The target is a minimum direct gap of 0.77 eV for Ba3ZnP2S (P4/mmm), with a tolerance of 0.01 eV. The setting varied is pressure, and each point is calculated with PBE+D3(BJ) in SIESTA. The accessible settings are limited to 0, 0.5, 1 and 1.5 GPa.

Starting from 1 GPa gives 0.81 eV. The value is above the target. To see the direction of change, the next run is at 0 GPa, which gives 0.92 eV. A straight line through the last two results puts the target near 1.36 GPa. We run the nearest available setting, 1.5 GPa, and get 0.76 eV. With the result this close to 0.77 eV, within the tolerance, no further runs are needed. The search took three runs.